# Target Young's modulus for Si (diamond): search over the share of Si replaced by Ge

The aim is to find the share of Si replaced by Ge at which Si (diamond) has a Young's modulus of 140.9 GPa, to within 2.0 GPa. Calculations use PBE in VASP. Runs are possible only at 0, 12.5, 50 and 87.5 %.

The search begins at 12.5 %, which gives 147.8 GPa. The result exceeds the target. With one point the direction is unknown, so we try 50 %, which gives 136.1 GPa. The target of 140.9 GPa lies between the results for 12.5 % and 50 %, which are neighbouring settings. Neither result is within the tolerance. The closest is 50 %, with 136.1 GPa. A straight line between the two results reaches the target at about 35 %.